Matching a target effective electron mass within crystals of space group P2

Task: among 15 crystals of space group P2, find one with an effective electron mass of 2.0 mₑ, within 0.1 mₑ. I compute one candidate at a time, using r2SCAN in VASP.

I start from the band gaps calculated earlier for each candidate.

```
candidate  band gap (eV)
La2TaNbO8           3.96
ZnCd5SeS5           1.53
ZrHf2TiO8           3.47
Zr2HfTiO8           3.43
HfSn3O8             3.03
Al8As5P3            1.74
LuTa2AlO8           4.21
In8As5P3            0.42
Si3GeO8             5.14
SiGe3O8             3.42
Ga8As5P3            1.44
TaAl2BiO8           2.08
TaAl2SbO8           3.96
LuTa2InO8           4.19
MgZnMo2O8           2.72
```

My choice follows earlier results for crystals of space group P2, in which the effective electron mass is mostly larger where the band gap is larger.

Starting with Ga8As5P3: 0.1 mₑ.

That is below the target. Next is LuTa2AlO8, with a larger band gap of 4.21 eV. Result: 2.5 mₑ.

Linear estimate: the target lies near a band gap of 3.63 eV. The closest remaining candidate is ZrHf2TiO8 (3.47 eV), which gives 1.0 mₑ.

Below target. The next choice is LuTa2InO8, with a larger band gap of 4.19 eV, giving 1.9 mₑ.

Done: LuTa2InO8, with 1.9 mₑ.